# A search among crystals that contain magnesium for a given shear modulus

Goal: find, among 14 crystals that contain magnesium, a crystal whose shear modulus is within 3.0 GPa of 24.8 GPa. The shear modulus of each candidate is calculated separately with MACE-MPA-0+D3(BJ) in MACE.

The candidates and their mean nearest-neighbour distances, as obtained in earlier calculations, are as follows.

<table>
<tr><th>candidate</th><th>structure</th><th>mean nearest-neighbour distance (Å)</th></tr>
<tr><td>Ca2MgHg3O6</td><td>C2/m</td><td>2.0662</td></tr>
<tr><td>MgZn4S5</td><td>R3m</td><td>2.3364</td></tr>
<tr><td>Mg2Zn3O5</td><td>I-4m2</td><td>1.9791</td></tr>
<tr><td>MgHg4Te5</td><td>Imm2</td><td>2.8126</td></tr>
<tr><td>Mg2SiGeN4</td><td>I-4</td><td>1.8534</td></tr>
<tr><td>Mg2SiGeO6</td><td>Cm</td><td>1.8179</td></tr>
<tr><td>MgSn3O4</td><td>Pmm2</td><td>2.1132</td></tr>
<tr><td>MgZnFeH6</td><td>F-43m</td><td>1.6968</td></tr>
<tr><td>MgSn5O6</td><td>P4mm</td><td>2.1754</td></tr>
<tr><td>Mg2Al3GaO8</td><td>Cm</td><td>1.9068</td></tr>
<tr><td>Mg4Zn3O7</td><td>Imm2</td><td>2.1108</td></tr>
<tr><td>Mg2GeSnO6</td><td>R3</td><td>1.9617</td></tr>
<tr><td>CaMg2ZnCd2Se6</td><td>Cm</td><td>2.5659</td></tr>
<tr><td>MgSc4ZnO8</td><td>F-43m</td><td>2.0526</td></tr>
</table>

The search draws on a trend seen earlier for crystals that contain magnesium: a larger mean nearest-neighbour distance mostly comes with a lower shear modulus. The search begins with MgSc4ZnO8, which gives 72.2 GPa. Above target, so the search moves to CaMg2ZnCd2Se6, with a larger mean nearest-neighbour distance (2.5659 Å), and obtains 10.8 GPa. From a straight line through the last two points, the target lies at a mean nearest-neighbour distance of about 2.4489 Å, so MgZn4S5, the nearest remaining candidate at 2.3364 Å, is next and gives 25.7 GPa. With this result the crystal in question is found, after three runs.